# Finding the biaxial strain in the (010) plane that gives NaHO (Pbcm) a chosen band gap

At which biaxial strain in the (010) plane does the band gap of NaHO (Pbcm) reach 6.775 eV, to within 0.005 eV? We answer this with mBJ calculations in VASP. We took the structures as relaxed with PBEsol and did not relax them again. The set of possible settings is limited to -0.75, 0, +0.75 and +1.5 %.

The first run, at 0 %, gives 6.801 eV. This is too high, and one run does not tell us which way to go. A second run at +0.75 % gives 6.776 eV. This result is close enough to 6.775 eV, so we stop here.